To identify which of 10 films with (100) faces had an ionisation energy of 8.2 eV within 0.1 eV, the candidates were calculated individually with PBE0@PBE in GPAW 26.7.0. The crystal structures had been relaxed beforehand with PBEsol.

Previously calculated values of the band gap for the candidates were as follows.

| candidate | crystal structure | film | band gap (eV) |
|---|---|---|---|
| Si2Ge2PN3O2(100) | – | 10 Å, P at the surface | 3.726 |
| AlNO4(100) | P2_1 | 7.8 Å | 5.019 |
| Si3Ge2(100) | C2/m | 9.8 Å, H-capped | 2.248 |
| Ga3In2As5(100) | C2 | 18.5 Å | 2.012 |
| Zn3SeS2(100) | Imm2 | 5.8 Å | 4.067 |
| Si2Ge3Sn(100) | I-4m2 | 6.1 Å, H-capped | 2.385 |
| Cd4HgTe5(100) | I-4 | 15.4 Å | 2.100 |
| RbC2N3(100) | – | 9 Å, N at the surface | 6.399 |
| SiGeN2O(100) | P2_1 | 4.8 Å | 4.859 |
| Si2Ge(100) | C2/m | 11.7 Å, H-capped | 2.243 |

The choice of candidates was guided by earlier results for films with (100) faces, in which the ionisation energy was mostly higher where the band gap was larger.

The first candidate was Zn3SeS2(100), whose ionisation energy came out as 7.0 eV. The value lay below the target, so the search moved to a larger band gap. For AlNO4(100), with 5.019 eV, the calculation gave 9.8 eV. A linear estimate based on the last two results gave a band gap of about 4.475 eV. The candidate SiGeN2O(100), with 4.859 eV, was closest and resulted in 8.2 eV. This result identified the crystal that had been sought, after three runs.